Here we search for the pressure that gives Sr2ZrTiO6 (I4/m) a volume per atom of 13.00 Å³, within 0.03 Å³, using PBE in GPAW. Only the settings 0, 2, 4, 6 and 8 GPa are available for runs.

The first run, at 8 GPa, gives 12.56 Å³. So far the result is too low. We know that pressure lowers the volume per atom, so we move to 4 GPa and get 12.85 Å³. A linear estimate from the last two runs points to about 1.9 GPa, so we run at 2 GPa, the closest setting, and get 13.00 Å³. This meets the target within the tolerance, and the search ends.

All runs described so far are collected in the following table in the order of calculation.

| pressure (GPa) | volume per atom (Å³) |
|---|---|
| 8 | 12.56 |
| 4 | 12.85 |
| 2 | 13.00 |